Calculations with PET-OMAD-S in UPET 0.3.1 are used to find the biaxial strain in the (001) plane at which the volume per atom of Al2In4PN5 (Cm) equals 15.357 Å³ to within 0.050 Å³. The search is confined to 0, +1.2, +2.4 and +3.6 %, since runs are possible at these settings only.

Starting at 0 %, the result is 15.018 Å³.

The result so far is too low, and stretching a crystal usually gives it more volume. On that basis the search continues with +2.4 %, which returns 15.487 Å³.

Fitting a straight line to the last two results puts the target near +1.7 %. A run at +1.2 %, the nearest available setting, yields 15.251 Å³.

Outcome: no setting found. The results for the neighbouring settings +1.2 % and +2.4 % enclose the target, 15.357 Å³, but each lies outside the tolerance. Of the two, +1.2 % comes closest with 15.251 Å³, and interpolating linearly gives the target at roughly +1.7 %.